Finding a target minimum direct gap among crystals of two elements

Which of 15 crystals of two elements has a minimum direct gap of 1.86 eV, within 0.08 eV? The minimum direct gap is calculated with PBEsol+D3(BJ) in GPAW 26.7.0, one candidate at a time. Before the calculations, each structure was relaxed with r2SCAN. The table below lists the mean atomic mass of each candidate, which is already known.

| candidate | structure | mean atomic mass (u) |
|---|---|---|
| AuCl | I4_1/amd | 116.2 |
| In2O3 | P3_121 | 55.5 |
| CdO2 | Pa-3 | 48.1 |
| Se2C | C222_1 | 56.7 |
| TeO3 | R-3c | 43.9 |
| MgSe | P4_2/mnm | 51.6 |
| CdS | wurtzite | 72.2 |
| In2Se3 | P6_1 | 93.3 |
| GeO2 | Pbcn | 34.9 |
| CdS | P6_3mc | 72.2 |
| GaP | R-3m | 50.3 |
| LiO | P6_3/mmc | 11.5 |
| CuBr | zinc blende | 71.7 |
| GaN | zinc blende | 41.9 |
| MgO | P4_2/mnm | 20.2 |

The choice is guided by earlier results for crystals of two elements: where the mean atomic mass is higher, the minimum direct gap is mostly smaller. Starting with CdS (P6_3mc) gives 0.96 eV. Below target, so the search moves to a lower mean atomic mass: TeO3 at 43.9 u gives 1.52 eV. From the last two results, a straight line points to a mean atomic mass near 26.7 u. Running MgO, at 20.2 u, gives 3.32 eV. Drawing a straight line through the last two points suggests a mean atomic mass of roughly 39.4 u, so GaN (41.9 u) is next. It gives 1.80 eV. This is the crystal that was looked for. It meets 1.86 eV, and the search needed four runs.